### Screening films that contain nitrogen by density of states near the Fermi level

The task is to find which of 15 films that contain nitrogen comes to a density of states near the Fermi level of 0.88 states/eV per atom, allowing 0.02 states/eV per atom. The candidates are calculated with PBE in Quantum ESPRESSO, one at a time.

The mean nearest-neighbour distance of each candidate is already known from earlier calculations and is listed in the table below.

\begin{tabular}{lrrr}
\hline
candidate & crystal structure & film & mean nearest-neighbour distance (Å) \\
\hline
Hf2CN(100) & C2/m & 4.9 Å & 2.23 \\
Zr2CN(110) & P4/mmm & 11.6 Å & 2.24 \\
Ti3MoN2(100) & Imm2 & 4.2 Å & 2.04 \\
ZrHf3N4(11-20) & R-3m & 8.0 Å & 2.17 \\
Ti3NbN4(110) & P4/mmm & 6.5 Å & 2.06 \\
Zr2Ti2NbN5(100) & C2/m & 13.6 Å & 2.10 \\
HfNbN2(11-20) & P-6m2 & 4.6 Å & 2.05 \\
HfTi2CN2(110) & I4/mmm & 4.4 Å & 2.10 \\
Ca2WN2(010) & C2/m & 7.8 Å & 2.12 \\
Ti4CN(100) & C2/m & 4.5 Å & 2.11 \\
Zr2HfTiN2(010) & Amm2 & 11.5 Å & 2.17 \\
TaNb2N3(10-10) & P-62m & 13.4 Å & 2.15 \\
ZrHfN2(001) & I4\_1/amd & 9.1 Å & 2.21 \\
Zr2HfN3(001) & Immm & 14.6 Å & 2.23 \\
HfTiCN(110) & P4/mmm & 4.5 Å & 2.14 \\
\hline
\end{tabular}

Among films that contain nitrogen, the density of states near the Fermi level has mostly been found to decrease as the mean nearest-neighbour distance becomes larger in earlier results, so this helped decide which candidate to try next. The first calculation is for Ti3NbN4(110) and gives 0.45 states/eV per atom. The value is too low. The next choice is therefore Ti3MoN2(100), which has a smaller mean nearest-neighbour distance of 2.04 Å, and its result is 0.88 states/eV per atom. With this value inside the tolerance, this crystal is the one that was looked for.